The aim is to find the pressure at which the density of NiPd3Ge4 (Pm) reaches 9.28 g/cm³, within 0.03 g/cm³. This is determined by calculations with PBEsol in VASP. Runs can be performed at 0, 2.5, 5, 7.5 and 10 GPa, and at no other setting.

Run 1 is made at 0 GPa and gives 9.14 g/cm³. It is known that pressure raises the density. As the value was too low, the search moved to 5 GPa, and the result was 9.43 g/cm³. Linear estimation from the last two runs places the target near 2.4 GPa. The closest available setting, 2.5 GPa, gives 9.29 g/cm³. This is within the tolerance, and the search was stopped after three runs.